**The strain along [0001] under uniaxial stress required for a chosen volume per atom in InCuO2 (P6_3/mmc)**

We wish to determine the strain along [0001] under uniaxial stress for which InCuO2 (P6_3/mmc) has a volume per atom of 13.70 Å³, allowing a tolerance of 0.01 Å³. Each trial is a calculation with AM05, carried out in Quantum ESPRESSO. Calculations are available only at the following settings: 0, +1, +2 and +3 %.

We begin at 0 %, which yields 13.62 Å³. Because stretching a crystal usually gives it more volume, a result that is too low tells us on which side of the current setting to look. The next run uses +1 % and yields 13.66 Å³. A linear estimate from the last two results places the target near +2.0 %. We therefore run at +2 %, the nearest setting available, and obtain 13.70 Å³. This value is close enough to 13.70 Å³, and the search is complete after three runs.